Among 8 crystals of space group P-4m2, we look for one with a cohesive energy of 3.76 eV/atom, to within 0.05 eV/atom. Each candidate is calculated in turn with PBEsol, using VASP. The crystal structures were relaxed beforehand with r2SCAN. The following table shows the mean atomic mass, which is known for every candidate.

```
candidate  mean atomic mass (u)
MgZnO2                     30.4
AlAgSe2                    73.2
GaAgSe2                    83.9
ZnCdO2                     52.4
In2AsP                     83.9
HgZnTe2                   130.3
InAlN2                     42.5
CaZnO2                     34.4
```

For crystals of space group P-4m2, earlier results suggest that where the mean atomic mass is higher, the cohesive energy is mostly lower. That points us toward the next candidate.

First we calculate MgZnO2 and obtain 4.56 eV/atom. That is too high, so we turn to a crystal with a higher mean atomic mass: AlAgSe2, whose mean atomic mass is 73.2 u. It gives 3.76 eV/atom. That matches the target of 3.76 eV/atom, so this crystal is the one sought.